Strain along [100] under uniaxial stress as a control on the minimum direct gap of Ba2TiSnO6 (P4/mmm)

This section traces a search for the strain along [100] under uniaxial stress at which the minimum direct gap of Ba2TiSnO6 (P4/mmm) equals 1.58 eV, within 0.01 eV, based on PBE calculations performed in SIESTA. Calculations are available only at the following settings: 0, +1, +2 and +3 %.

We begin at 0 %, where the calculation yields 1.62 eV. A value that is too high at the very end of the range leaves only one direction open. The search accordingly moves to +1 %, where the result is 1.58 eV. The value falls within the tolerance, and the search stops here, having used two runs.